# Target maximum zone-centre phonon frequency without LO shift among crystals that contain oxygen

Target: maximum zone-centre phonon frequency without LO shift of 784.75 cm⁻¹ (tolerance 10.00 cm⁻¹). Candidates: 11 crystals that contain oxygen. Method: MACE-MPA-0, MACE 0.3.16, one candidate per run.

The candidates and their known mean atomic mass:

```
candidate   structure  mean atomic mass (u)
MgCd3O4          P3m1                  53.2
LaYGa2O6        Fm-3m                  46.3
Ba2TiRuO6        Amm2                  52.0
Tl2CdSe2O6       R-3m                  70.5
LaScO3          P-3m1                  46.4
Ti4In2BO        P-3m1                  56.0
La2HgSnO6      P4/mmm                  69.3
Sr2TiPbO6       Fm-3m                  52.6
CuScO2       P6_3/mmc                  35.1
In4CdAs4O         R3m                  88.7
KYTi2O6        P4/mmm                  32.0
```

The choice of the next candidate follows a trend seen in earlier results for crystals that contain oxygen: a higher mean atomic mass mostly comes with a lower maximum zone-centre phonon frequency without LO shift. The search starts with MgCd3O4, which gives 535.56 cm⁻¹. Below target. A candidate with a lower mean atomic mass is taken: KYTi2O6, mean atomic mass = 32.0 u, giving 793.15 cm⁻¹. This is the crystal being searched for, and the search ends.